We look for a crystal among 12 crystals that contain oxygen with a band gap of 2.912 eV. A deviation of up to 0.200 eV is accepted. Each candidate is calculated separately with VASP 6.6.1 at the r2SCAN+D4 level. Before these calculations, all structures had been relaxed with r2SCAN.

For all candidates, the mean atomic mass is known in advance:

| candidate | mean atomic mass (u) |
|---|---|
| LaCuSeO (P4/nmm) | 74.36 |
| SrMgO2 (Pnma) | 35.98 |
| LaCuO3 (R-3c) | 50.09 |
| CdSO4 (Cmcm) | 34.74 |
| SrBeO2 (Cmcm) | 32.16 |
| ZnCuO2 (I4_1/amd) | 40.23 |
| ZnCd5O6 (P-3m1) | 60.29 |
| AlGaCu2O4 (Imm2) | 35.97 |
| MgZnCd2O4 (Amm2) | 47.31 |
| ZnCd5O6 (P-6m2) | 60.29 |
| Ga2O3 (C2/m) | 37.49 |
| KBrO3 (R3m) | 33.40 |

Earlier results for crystals that contain oxygen show a trend. Those with a higher mean atomic mass mostly have a smaller band gap. We use this to guide the choice. For SrMgO2, the first candidate, we get 4.372 eV. This is too high. So we pick a crystal with a higher mean atomic mass: MgZnCd2O4, at 47.31 u. It gives 0.839 eV. The last two results suggest, by a straight line, a mean atomic mass of about 40.66 u. Among those left, ZnCuO2 is nearest with 40.23 u. It yields 0.000 eV. With ZnCuO2, the value moved away from the target. This shows that the mean atomic mass is only a rough guide. Since the value is too low, we look for a lower mean atomic mass. Ga2O3 has 37.49 u. It gives 3.003 eV. This crystal matches the target within the tolerance. The search is done.